Calculations with PBE0@PBE in GPAW are used to find the pressure at which the minimum direct gap of BaCaZrHfO6 (Pmmm) comes to 6.122 eV, within 0.005 eV. All structures used here had first been relaxed with PBEsol. For this question the available settings are 0, 3, 6 and 9 GPa. No other values can be computed.

The result of the first run, at 0 GPa, is 6.050 eV. A result below the target from the first run, made at an extreme setting, leaves only one side of the range to explore. The search therefore moves to 3 GPa, where the value is 6.083 eV. A straight line through the last two runs reaches the target at about 6.5 GPa. The nearest available setting is 6 GPa, which gives 6.112 eV. That step was in the right direction but too small, and the next run is at 9 GPa. It yields 6.137 eV. Between 6 GPa and 9 GPa, two neighbouring settings, the result passes the target of 6.122 eV, yet neither run lands within the tolerance. The best available setting is 6 GPa, which gives 6.112 eV. Joining the two results with a straight line suggests about 7.2 GPa.